Using r2SCAN in the unnamed code, I look for the share of Th replaced by Sc at which the density of ThAs (rock salt) equals 9.36 g/cm³, within 0.20 g/cm³. Runs are available at 0, 25, 50, 75 and 100 % and at no other setting.

My first run, at 25 %, gives 8.27 g/cm³. The result falls short of the target, and a single run gives no direction. I therefore try 0 %, which yields 9.38 g/cm³. That is close enough to 9.36 g/cm³, and the search ends. If I interpolate between the runs, I expect exactly 9.36 g/cm³ at about 0.5 %.